The strain normal to the plane of Ti4C3N (Pm-3m) should reach 0.764 % within 0.070 %. The biaxial strain in the (001) plane is varied to find the point. Method: PBEsol, program: VASP 6.6.1. The available settings are -1.6, -0.8, +0.8 and +1.6 %. No others can be run.

The first run is at −0.8 %. It gives 0.359 %.

A crystal that is stretched in a plane usually gets thinner across it. The value so far is too low. So −1.6 % is tried next. It gives 0.730 %. This is close enough. The search is complete after two runs.